Among 13 crystals that contain gallium, we look for an effective hole mass of 2.487 mₑ within 0.100 mₑ, running PBEsol calculations in VASP for one candidate at a time. The crystal structures come from an earlier relaxation with PBE.

For each candidate, the band gap is already known from earlier calculations:

| candidate | band gap (eV) |
|---|---|
| BeAlGaO4 (P2_1/m) | 3.260 |
| AlGaSe3 (Cc) | 1.192 |
| Ga4Tl4TeSe6S (Amm2) | 0.513 |
| Al2GaInN4 (Pm) | 1.544 |
| AlGa4As5 (I-4m2) | 0.391 |
| ScAlGa2N4 (P-42m) | 2.358 |
| Al2GaInN4 (Cm) | 1.729 |
| Al4GaAs4P (R3m) | 1.189 |
| YAlGa4N6 (Cm) | 1.943 |
| Be2Al3GaO8 (Pm) | 3.658 |
| Al3Ga2As5 (R3m) | 0.798 |
| Al3GaP4 (P-43m) | 1.534 |
| YGaO3 (R3c) | 3.342 |

Among crystals that contain gallium, a larger band gap mostly goes with a larger effective hole mass, according to earlier results. The search uses this to pick candidates.

The first candidate is AlGa4As5, and its effective hole mass comes out at 0.069 mₑ.

To bring the value up, we take BeAlGaO4, a crystal with a larger band gap of 3.260 eV. The result is 2.574 mₑ.

This crystal meets the criterion, and the search closes.